**Biaxial strain in the (0001) plane and the in-plane stress of ZrTiN2 (P-6m2)**

The task is to find the biaxial strain in the (0001) plane at which the in-plane stress of ZrTiN2 (P-6m2) reaches 9.291 GPa, within 0.900 GPa. PBEsol calculations in VASP 6.6.1 provide the answer. We can run calculations only at -1.5, -0.75, +0.75 and +1.5 %.

At +0.75 %, the first run yields 4.535 GPa. The current result is too low, and more stretching needs more tensile stress. The search therefore tries +1.5 % next and obtains 8.937 GPa. The result lies within the tolerance, which ends the search after two runs.